Setting the mean nearest-neighbour distance of MoPbO3 (cubic perovskite) by pressure

Target: a mean nearest-neighbour distance of 2.161 Å ± 0.001 Å for MoPbO3 (cubic perovskite). Setting varied: pressure. Method: PBE in SIESTA. Runs are available only at 0, 2, 4 and 6 GPa.

Run 1 at 0 GPa: 2.182 Å. The current value is too high, and pressure usually brings the atoms closer together. This points to 4 GPa as the next setting. It gives 2.168 Å. A straight line through the last two runs reaches the target at about 6.0 GPa. The nearest available setting, 6 GPa, gives 2.161 Å. The value falls inside the tolerance, and the search ends here.